### Finding the strain along [001] under uniaxial stress at which Al2Cu (I4/mcm) reaches a target mean nearest-neighbour distance

At what strain along [001] under uniaxial stress is the mean nearest-neighbour distance of Al2Cu (I4/mcm) 2.5235 Å, to within 0.0010 Å? We find out with PBEsol calculations in VASP. Runs are possible only at -1.2, 0, +1.2 and +2.4 %.

We start at 0 % and get 2.5076 Å. Because stretching a crystal usually moves its atoms apart, a value that is too low calls for a step toward +2.4 %. That run yields 2.5233 Å. That is within the tolerance. The search ends after two runs.